**Finding the biaxial strain in the (001) plane that gives HfTiO4 (Pnc2) a chosen mean nearest-neighbour distance**

Using VASP with RPBE, we search for the biaxial strain in the (001) plane at which the mean nearest-neighbour distance of HfTiO4 (Pnc2) equals 1.932 Å within 0.002 Å. The set of available settings is limited to -2.4, -1.2, 0, +1.2 and +2.4 %.

At +1.2 %, the first calculation gives 1.943 Å. The value so far is too high. Since stretching a crystal usually moves its atoms apart, the next setting should be −1.2 %, which gives 1.923 Å. A linear estimate from the last two runs puts the target at about −0.1 %. The nearest setting we can use is 0 %, giving 1.933 Å. This result is close enough to the target, so no further runs are needed.